To find the share of S replaced by Se giving HfS2 (single layer) a mean nearest-neighbour distance of 2.576 Å (tolerance 0.006 Å), a series of PBE calculations was carried out in GPAW. Runs can be carried out at 0, 25, 50, 75 and 100 %, and nowhere in between.

At 0 %, the first calculation gives 2.557 Å. A value below the target from the first run, taken at an end of the range, leaves only one direction open. Next in that direction is 50 %, with a result of 2.599 Å. The last two runs, joined by a straight line, reach the target at approximately 23 %. The next run is therefore at 25 %, which gives 2.575 Å. As this is within the tolerance around the target, the search ends.